Adjusting the biaxial strain in the (010) plane to reach a wanted mean nearest-neighbour distance in TiWO4 (Cmmm)

We want the biaxial strain in the (010) plane at which TiWO4 (Cmmm) has a mean nearest-neighbour distance of 2.009 Å. A deviation of up to 0.002 Å is acceptable. The calculations use PBE in the unnamed plane-wave code. Only the settings -2, -1, 0, +1 and +2 % are available for the calculations.

We begin at 0 %. The result is 1.989 Å.

Physics helps here: stretching a crystal usually moves its atoms apart. The current value is too low. So we move to +2 %. Its result is 2.010 Å.

The tolerance is met. The search took two runs.